**Finding the biaxial strain in the (001) plane that gives AlInCdO4 (Imma) the in-plane stress we want**

I searched for the biaxial strain in the (001) plane at which the in-plane stress of AlInCdO4 (Imma) is 2.0 GPa, give or take 0.4 GPa, using PBE in VASP 6.6.1. Runs are possible at -2.4, -1.2, +1.2 and +2.4 % and at no setting in between.

At -2.4 %, the first result was -4.0 GPa.
With the current value too low, and given that more stretching needs more tensile stress, the sensible next step was -1.2 %. It produced -1.9 GPa.
Drawing a straight line through the last two results puts the target near +1.0 %, so I went to the closest setting, +1.2 %, and got 1.8 GPa.
This lands close enough to the target of 2.0 GPa, and the search ended after three runs.